Search over strain along [1-100] under uniaxial stress for a target band gap in MgSiO3 (R32)

The aim here is to find the strain along [1-100] under uniaxial stress at which MgSiO3 (R32) has a band gap of 4.863 eV, within 0.010 eV. The band gap was calculated with PBE+D3(BJ) in GPAW. The crystal structures used here had been relaxed beforehand with PBE. Runs could be performed only at -2.4, -1.2, 0, +1.2 and +2.4 %.

The first run, at -1.2 %, gives 4.915 eV. This is too high, and a single run does not show in which direction to move, so a second run was made at +1.2 %. It gives 4.770 eV.

The linear estimate based on the last two runs is about -0.3 %. At 0 %, the nearest setting available, the result is 4.861 eV. This value is close enough to the target of 4.863 eV, and no further runs are needed.